The task: find the pressure at which NaInO2 (R-3m) has a minimum direct gap of 2.399 eV, within 0.040 eV. We use PBE in Quantum ESPRESSO for each run. The calculations can be done at 0, 5, 10 and 20 GPa. No other settings are available.

We start at 0 GPa. The result is 1.998 eV. The first run sat at one end of the settings, and the value was too low. There is nowhere to go but the other way. So the next run uses 5 GPa, which gives 2.223 eV.

A straight line through the last two points meets the target at roughly 8.9 GPa. So we try 10 GPa next. The result is 2.415 eV. That falls within the tolerance. We are done after three runs.